Calculations with VASP at the mBJ level are applied to 11 crystals that contain gallium, one at a time, to find a crystal whose effective electron mass is 0.33 mₑ within 0.02 mₑ. All crystals were first relaxed at the PBEsol level, and these structures were then used throughout. The table below lists the band gap of each candidate, taken from earlier calculations.

```
candidate      structure  band gap (eV)
Mg2Al3GaO8            Cm           5.53
Al4Ga2Sb3As3          Cm           1.06
GaInP2             P-4m2           2.01
NbGaO4              Cmmm           2.65
Ga3In3Sb3As2P         Pm           0.30
GaBN2                R3m           4.07
Al2GaInO6          P-3m1           4.68
ScAlGa2N4           P2/m           2.77
YScGa2O6              R3           5.58
Sc2AlGaO6          P-6m2           5.25
MgGa2O4           spinel           5.49
```

Since earlier results for crystals that contain gallium show that those with a larger band gap mostly have a larger effective electron mass, the band gap of each candidate offered a guide to where its effective electron mass would lie. Calculated first, Mg2Al3GaO8 has an effective electron mass of 0.41 mₑ. Too high a result leads next to Al2GaInO6, whose band gap of 4.68 eV is smaller, and the calculation gives 0.38 mₑ. On a linear estimate from the two latest results, the target corresponds to a band gap of roughly 3.26 eV, so ScAlGa2N4 (2.77 eV), the closest of those left, is calculated next and yields 0.34 mₑ. This value matches the target of 0.33 mₑ within the tolerance, so this crystal is the one sought.